## Tuning the strain normal to the plane of Fe2Ni2N (P4/mmm) by biaxial strain in the (001) plane

Problem: find the biaxial strain in the (001) plane for which the strain normal to the plane of Fe2Ni2N (P4/mmm) equals 0.95 % within a tolerance of 0.20 %. Calculations use MACE-MPA-0 in MACE 0.3.16. Consider only -2.4, -1.2, +1.2 and +2.4 %, since runs at any other setting are not possible here.

The first run, at -2.4 %, gives 1.81 %. The value so far is too high. Since a crystal that is stretched in a plane usually gets thinner across it, the next setting is -1.2 %. It gives 0.90 %. This lies within the tolerance, and the search ends. Interpolated between the runs, the setting for exactly 0.95 % is about -1.27 %.